The task was to find a crystal with a maximum zone-centre phonon frequency without LO shift of 605 cm⁻¹, within 20 cm⁻¹, among 14 crystals of space group R3m. Calculations used SevenNet-l3i5 in SevenNet, one crystal after another. The mean atomic mass was already known for every candidate. It is listed below.

```
candidate	mean atomic mass (u)
AlCdSbSe	85
Zr2Hf3C4N	78
ZrNb2Co7Mo3	75
In5BiSb4	127
Li3NbTe3S	66
Ga5SbAs3P	73
MgHgS2	72
YAlGa2N4	39
Zr2VMo2N5	50
Si3Ge	39
InGaZnO4	45
GaHgSbS	106
Ti2Cr2MoN5	37
NiCu2Ag3Sn2	93
```

Earlier results for crystals of space group R3m showed a pattern. Those with a higher mean atomic mass mostly had a lower maximum zone-centre phonon frequency without LO shift. This guided the choice. First came In5BiSb4. Its maximum zone-centre phonon frequency without LO shift was 152 cm⁻¹. The value fell short, so we moved to a lower mean atomic mass. Li3NbTe3S, at 66 u, gave 444 cm⁻¹. The result was below the target. We chose InGaZnO4, whose mean atomic mass was lower at 45 u. It gave 600 cm⁻¹. This was the one. It met the target of 605 cm⁻¹, and the search ended after three runs.